On the biaxial strain in the (010) plane required for a given strain normal to the plane of BaMg14Ga (Amm2)

The question considered here is which biaxial strain in the (010) plane gives BaMg14Ga (Amm2) a strain normal to the plane of -0.377 %, to within 0.080 %. It is answered with LDA calculations carried out in VASP. The set of settings at which calculations were possible is limited to -1, -0.5, +0.5 and +1 %.

The search begins at +1 %, where the value obtained is -0.823 %.

Given that the present result is too low, and given that a crystal that is stretched in a plane usually gets thinner across it, the appropriate next setting is +0.5 %. It gives -0.403 %.

This value meets the target of -0.377 % within the tolerance, so no further runs are required.